**Screening crystals that contain beryllium by mean nearest-neighbour distance**

Using HSE06 in VASP, I calculated the mean nearest-neighbour distance for one candidate at a time, to find which of 15 crystals that contain beryllium reaches 1.697 Å within 0.030 Å. For all candidates the mean atomic mass was already available, as follows:

| candidate | structure | mean atomic mass (u) |
|---|---|---|
| BeAg2SiS4 | P1 | 47.6 |
| Be4SO3 | Imma | 14.5 |
| BeO | zinc blende | 12.5 |
| Be2SiGeAs2P2 | P1 | 41.3 |
| Be4Te3Se | P-4m2 | 62.2 |
| Mg3BeGe4P8 | C2 | 38.8 |
| Mn3BeSe4 | P-43m | 61.2 |
| ZnBeGaCuS4 | I-4 | 42.0 |
| BeCu2GeTe3Se | P1 | 83.8 |
| Be2SiGeAsP3 | P1 | 35.8 |
| Be8S7O | Imm2 | 19.5 |
| Be2Ge | antifluorite | 30.2 |
| ZnBeSe2 | I-42d | 58.1 |
| Be2SiGeAs3P | P1 | 46.8 |
| BeAg2SiS4 | C2 | 47.6 |

In earlier results for crystals that contain beryllium, the mean atomic masses and mean nearest-neighbour distances mostly rise together, a higher mean atomic mass going with a larger mean nearest-neighbour distance. I used this when choosing among the candidates.

The search began with Be2Ge, which gave 2.319 Å. Since this exceeds the target, I turned to a crystal with a lower mean atomic mass, namely Be4SO3 (14.5 u), and obtained 1.689 Å. This is the crystal I was looking for, so the search ends here.